We have 13 crystals of two elements and want one with a minimum direct gap of 4.6 eV, give or take 0.3 eV. The minimum direct gap is calculated with r2SCAN, using GPAW, for one crystal at a time. The structures used here had already been relaxed with another method, PBEsol.

Here are the candidates together with their known mean atomic mass.

```
candidate,mean atomic mass (u)
Li3Bi (Fm-3m),57.45
HfO2 (P4_2/nmc),70.16
Si3N4 (P6_3/m),20.04
AlN (P6_3/mmc),20.49
MgS (zinc blende),28.18
TiO2 (rutile),26.62
Na3P (P6_3/mmc),24.99
BeO (wurtzite),12.51
SiO2 (P2_12_12_1),20.03
CeO2 (rutile),57.37
CaF2 (Pnnm),26.02
Rb3As (P6_3/mmc),82.83
Co3O4 (Fd-3m),34.40
```

Earlier results for crystals of two elements show that those with a higher mean atomic mass mostly have a smaller minimum direct gap. We use this to guide the choice.

The search starts at SiO2, and the minimum direct gap we obtain is 6.3 eV. The result is above the target, so the next candidate should have a higher mean atomic mass. We take Co3O4, whose mean atomic mass is 34.40 u, and get 1.0 eV. The linear estimate gives a mean atomic mass of about 24.64 u. The nearest candidate left is Na3P, whose mean atomic mass is 24.99 u, and its result is 1.0 eV. The result is below the target, so the next candidate should have a lower mean atomic mass. We take Si3N4, whose mean atomic mass is 20.04 u, and get 5.2 eV. Drawing a straight line through the two latest results, we expect the target at a mean atomic mass of about 20.75 u. We take AlN, at 20.49 u, and obtain 4.0 eV. After five runs, the search ends without a match. The results so far, together with the rule that guided the search, place the wanted crystal at a mean atomic mass between 20.04 u and 20.49 u, but none of the untried candidates falls in that range. The closest result was that of AlN, at 4.0 eV.